For Ta3NbP4 (Pm), a mean nearest-neighbour distance of 2.4822 Å is wanted, with a tolerance of 0.0005 Å. The strain along [100] under uniaxial stress is changed from run to run, and the mean nearest-neighbour distance is calculated each time with PBEsol in SIESTA 5.4.2. For this question, the settings at which runs can be carried out are -2.4, -1.2, 0, +1.2 and +2.4 %, and no others.

To begin with, a calculation is made at 0 %. It gives 2.4813 Å. So far the result is too low. It is known that stretching a crystal usually moves its atoms apart. Accordingly, +1.2 % is tried next, and 2.4837 Å is obtained. The search ends here without success. Between 0 % and +1.2 % there is no further setting, and the target of 2.4822 Å is passed somewhere between their results, yet both lie outside the tolerance. 0 % gives the nearest value, 2.4813 Å. Interpolating linearly, about +0.5 % would be needed.